**Target band gap within a set of crystals that contain zinc**

Using VASP with HSE06, the band gap is calculated for candidates from 14 crystals that contain zinc, one at a time, until one reaches 2.0 eV within 0.1 eV. The candidates and their mean nearest-neighbour distance, as obtained in earlier calculations, are tabulated below.

```
candidate           mean nearest-neighbour distance (Å)
ZnCd3Se3S (Amm2)                                 2.5400
Zn2GaAgS4 (I-4)                                  2.3408
Zn3CdSe4 (P-4m2)                                 2.4966
ZnCu2SiTe4 (I-42m)                               2.5663
ZnBeS2 (I-42d)                                   2.1709
InGaZnO4 (R3m)                                   1.9872
Cu2ZnSnS4 (I-42m)                                2.3390
Zn2GaPN4 (I-4)                                   1.7838
ZnSe (zinc blende)                               2.4672
ZnBeS2 (Pmc2_1)                                  2.1660
ZnSiN2 (Pna2_1)                                  1.8121
ZnAlPSe (R3m)                                    2.3802
ZnSnO3 (R3c)                                     2.0117
ScZn2PN4 (I-4)                                   1.8075
```

The choice is guided by earlier results for crystals that contain zinc, in which a larger mean nearest-neighbour distance usually accompanies a smaller band gap.

InGaZnO4 is taken first, and its band gap is 3.0 eV. This is too high, so a crystal with a larger mean nearest-neighbour distance comes next: ZnBeS2 (I-42d), whose mean nearest-neighbour distance is 2.1709 Å. It gives 4.2 eV. Contrary to expectation, ZnBeS2 (I-42d) takes the value further from the target, which shows that the mean nearest-neighbour distance does not determine everything. The search goes on. With the value above the target, a candidate with a larger mean nearest-neighbour distance is needed, and ZnCu2SiTe4 (2.5663 Å) gives 1.1 eV. A straight line through the two most recent results gives an estimated mean nearest-neighbour distance of 2.4515 Å for the target. ZnSe, whose mean nearest-neighbour distance of 2.4672 Å is the nearest available, gives 2.4 eV. Linear estimate from the last two results: mean nearest-neighbour distance about 2.4977 Å. Closest remaining candidate: Zn3CdSe4, at 2.4966 Å. Result: 2.0 eV. This crystal is therefore the one being looked for.